At which pressure does the lattice parameter a of WMoO4 (Cm) come to 9.63 Å, to within 0.02 Å? This question is addressed through PBE+D3(BJ) calculations carried out in VASP. Calculations can be carried out only at the following settings: 0, 1.5, 3 and 4.5 GPa.

The initial run was made at 0 GPa and produced 10.09 Å. Because pressure usually shortens the lattice parameters, a value that is too high indicates which side of the range to pursue. The run at 1.5 GPa was chosen on that basis and yields 9.89 Å. A straight line through the last two runs reaches the target at about 3.5 GPa. The nearest available setting is 3 GPa, which gave 9.75 Å. A linear estimate from the last two results places the target at about 4.3 GPa. The run was made at 4.5 GPa, the closest setting available, and yielded 9.63 Å. The tolerance is met, and the search is accordingly closed.